The search concerns In6GeS (P-6m2) and asks which pressure brings its lattice parameter c to 11.914 Å, within 0.020 Å. The answer is obtained from PBE calculations in VASP. Calculations are available only at 0, 0.5, 1, 1.5 and 2 GPa.

At 0 GPa, the starting point, the calculation gives 12.235 Å. Because pressure usually shortens the lattice parameters, a value that is too high points to 0.5 GPa as the next setting. This run gives 12.132 Å. A linear estimate from the last two runs places the target at about 1.56 GPa. The run is made at 1.5 GPa, the nearest available setting, and gives 11.928 Å. This lies within the tolerance, and no further runs are required.